## Locating a chosen Fermi velocity among crystals of space group R-3m

Among 9 crystals of space group R-3m, we seek one with a Fermi velocity of 9.115 ×10⁵ m/s within 0.200 ×10⁵ m/s. The calculations use PW91 as implemented in GPAW 26.7.0, one candidate at a time. We used structures relaxed previously with PBE.

The table below lists the known mean atomic mass of each candidate.

| candidate | mean atomic mass (u) |
|---|---|
| Cd2AsCl | 84 |
| SiSn | 73 |
| Cd2BiCl | 117 |
| Cd2SbCl | 96 |
| Cd2PCl | 73 |
| LiNiO2 | 24 |
| Ba2N | 96 |
| PdBi | 158 |
| ScAlAs2 | 55 |

Earlier results for crystals of space group R-3m show that a higher mean atomic mass mostly goes with a higher Fermi velocity. This trend guides the choice of candidates.

1. The first candidate is LiNiO2. Its Fermi velocity comes out as 1.580 ×10⁵ m/s.
2. Since the value is below the target, we try Cd2BiCl, with a higher mean atomic mass of 117 u. This gives 6.835 ×10⁵ m/s.
3. By a linear estimate, the target corresponds to a mean atomic mass of about 157 u. PdBi, at 158 u, is the nearest remaining choice. It yields 8.979 ×10⁵ m/s.

The target, 9.115 ×10⁵ m/s, is thus met by this crystal. In total the search took three runs.